At which pressure does the lattice parameter a of Ta3AlCo8 (R3m) come to 4.6901 Å, give or take 0.0040 Å? We answer this with PBE runs in VASP. The available settings are limited to 0, 5, 10 and 15 GPa, and the answer must be sought among these.

First run at 0 GPa: 4.7232 Å.

10 GPa is the next setting to try, since the current value is too high and pressure usually shortens the lattice parameters. It comes out at 4.6619 Å.

From a straight line through the two latest results, the target should be near 5.4 GPa. At 5 GPa, the closest option, the result is 4.6911 Å.

This falls within the tolerance of the target, and the search ends after three runs.

To keep track, the runs just described are listed here in the order they were made.

| pressure (GPa) | a (Å) |
|---|---|
| 0 | 4.7232 |
| 10 | 4.6619 |
| 5 | 4.6911 |